Choice of pressure for a target band gap in SiGeO4 (Cmmm)

At what pressure does SiGeO4 (Cmmm) have a band gap of 2.865 eV, to within 0.020 eV? I find out with calculations in VASP, using PBE. I can only run calculations at the following settings: 0, 2, 4, 6 and 8 GPa.

The first run, at 0 GPa, gives 2.695 eV. I began at an extreme setting, and the value came out too low. That leaves the settings on a single side, and of these I take 4 GPa next. The result is 2.903 eV.

I choose 2 GPa next, a setting between 0 GPa and 4 GPa, whose results enclose the target. It yields 2.800 eV. I end the search without a match. Between 2 GPa and 4 GPa, two neighbouring settings, the result passes 2.865 eV, yet both fall outside the tolerance. Of the two, 4 GPa comes closest with 2.903 eV. Interpolating linearly, I place the target at about 3.3 GPa.